# Finding the pressure at which PbTe (rock salt) reaches a target density

For PbTe (rock salt), we look for the pressure that brings the density to 7.96 g/cm³, within 0.02 g/cm³. The runs are done with PW91 in VASP. Runs can only be done at 0, 0.5, 1 and 2 GPa. Nothing in between is available.

At 0 GPa, the first calculation yields 7.87 g/cm³. The value so far is too low. Since pressure raises the density, the next run moves to 1 GPa, which gives 8.05 g/cm³. A straight line through the two latest runs crosses the target at about 0.50 GPa. The run at 0.5 GPa, nearest to this, gives 7.96 g/cm³. This meets the tolerance, which ends the search after three runs.